At which thickness of a film with (10-10) faces does the work function of Al3Cu2 (P-3m1) reach 4.29 eV, within 0.01 eV? We answer this with PBE calculations in GPAW. Only the settings 3.6, 7.2, 10.8 and 14.4 Å are available for runs.

Starting at 14.4 Å, the calculation gives 4.59 eV. An extreme setting gives the first value, and that value is too high. The search therefore continues on the one remaining side with 7.2 Å, which returns 4.39 eV. The result moves toward the target but falls short, so we continue to 3.6 Å and obtain 4.30 eV. The result matches the target of 4.29 eV within the tolerance, and the search stops after three runs.

For reference, the following table lists the runs described above in chronological order.

```
thickness (Å),work function (eV)
14.4,4.59
7.2,4.39
3.6,4.30
```